Question: at which strain along [010] under uniaxial stress does the uniaxial stress of FeNi (C2/m) reach −4.1 GPa, within 0.7 GPa? We answer this with PET-OMat-S calculations in UPET. Only the settings -3, -1.5, +1.5 and +3 % are available for runs.

Run 1 is at +3 % and gives 5.6 GPa.

The last result is too high. The relevant physics is that more stretching needs more tensile stress. −1.5 % lies on the side this suggests. Its result is −3.8 GPa.

That is within the tolerance of the target. The search ends here.